Which of 9 crystals of space group I-4 has a minimum direct gap of 2.45 eV, within 0.07 eV? The minimum direct gap is calculated for one candidate at a time, with PBEsol in Quantum ESPRESSO 7.5. The mean nearest-neighbour distance of each candidate is known from earlier calculations and is listed below.

<table>
<tr><th>candidate</th><th>mean nearest-neighbour distance (Å)</th></tr>
<tr><td>ZrSi5N8</td><td>1.7590</td></tr>
<tr><td>Mg2SiSnP4</td><td>2.3560</td></tr>
<tr><td>HfSi5N8</td><td>1.7568</td></tr>
<tr><td>Zn2InPN4</td><td>1.8167</td></tr>
<tr><td>CuAuRe2O8</td><td>1.8325</td></tr>
<tr><td>SiGeSn2O8</td><td>1.7859</td></tr>
<tr><td>GeSnS4</td><td>2.2571</td></tr>
<tr><td>TiSi5N8</td><td>1.7521</td></tr>
<tr><td>LiSiBO4</td><td>1.5744</td></tr>
</table>

Among crystals of space group I-4, a larger mean nearest-neighbour distance mostly goes with a smaller minimum direct gap, according to earlier results. The search uses this to choose the next candidate. First in line is ZrSi5N8, with a calculated value of 3.33 eV. This is too high, so a crystal with a larger mean nearest-neighbour distance is tried next: CuAuRe2O8, whose mean nearest-neighbour distance is 1.8325 Å. It gives 0.68 eV. A linear estimate based on the last two results points to a mean nearest-neighbour distance of about 1.7834 Å, and SiGeSn2O8, the nearest remaining candidate at 1.7859 Å, yields 1.61 eV. The search ends here without a match. From the results so far and the rule that guided the search, the wanted crystal should have a mean nearest-neighbour distance between 1.7590 Å and 1.7859 Å, but none of the untried candidates falls in that range. The closest result came from SiGeSn2O8, at 1.61 eV.